**A search of crystals of three elements for a specified density**

We screen 9 crystals of three elements for a density of 7.96 g/cm³, allowing 0.20 g/cm³, with sequential PBE calculations in VASP.

The table below lists the mean atomic mass, which we know in advance for all candidates.

| candidate | mean atomic mass (u) |
|---|---|
| PdRuGe3 (P4/mmm) | 85.1 |
| Sc4SiN (P4/mmm) | 37.0 |
| Pd2PtS3 (I4/mmm) | 84.0 |
| CsSi6P8 (Fm-3m) | 36.6 |
| GaPt2F (P6/mmm) | 119.7 |
| LiSi2B3 (P6/mmm) | 15.9 |
| TiSnS4 (P4/mmm) | 49.1 |
| ScSbSe3 (P-6m2) | 80.7 |
| Mg2ZnO3 (P-62m) | 27.0 |

Among crystals of three elements, earlier results indicate that the mean atomic mass and the density mostly rise together, with a higher mean atomic mass pointing to a higher density. This guides the search.

1. TiSnS4 comes first, with a calculated density of 4.60 g/cm³.
2. Since the result is too low, the next candidate has a higher mean atomic mass. Pd2PtS3 (84.0 u) gives 7.86 g/cm³.

This makes it the crystal sought, and the search stops here.